Hunting for a particular maximum atomic spin moment among crystals that contain niobium

Which of 13 crystals that contain niobium has a maximum atomic spin moment of 1.9 μB, to within 0.1 μB? To find out, the maximum atomic spin moment is calculated for one candidate at a time with LDA in Quantum ESPRESSO 7.5. The structures used here come from an earlier relaxation with PBEsol, a different method from the one used for the values.

The table that follows sets out the density of states near the Fermi level for each candidate, taken from earlier calculations.

```
candidate   structure  DOS within 0.2 eV of the Fermi level (states/eV per atom)
NbCrN2         P4/mmm                                                        0.5
NbRuO4           Cmmm                                                        0.7
NbFeCoSi        F-43m                                                        0.4
NbCo2Ni        P4/mmm                                                        1.0
NbVO4            Cmmm                                                        0.6
NbVSe4           Cmmm                                                        0.8
NbVO4           I-4m2                                                        0.6
Nb2Co3Pt3       P-4m2                                                        0.6
NbCrO4          I-4m2                                                        0.2
TiNbO4          I-4m2                                                        0.7
NbMnAs2         P-3m1                                                        0.6
NbCr2AlSe6         R3                                                        0.4
Ba2NbFeO6      P4/mmm                                                        0.3
```

Earlier results for crystals that contain niobium show that those with a higher density of states near the Fermi level mostly have a smaller maximum atomic spin moment, which helps to guide the choice.

For NbRuO4, the first crystal calculated, the maximum atomic spin moment is 0.0 μB. The last result is too low. Going to a lower density of states near the Fermi level means Ba2NbFeO6, with 0.3 states/eV per atom, and its result is 3.1 μB. Joining the last two results with a straight line gives a density of states near the Fermi level of about 0.5 states/eV per atom for the target, and among the remaining crystals NbCrN2 (0.5 states/eV per atom) lies nearest. Its result is 2.0 μB. This crystal is the one the search set out to find.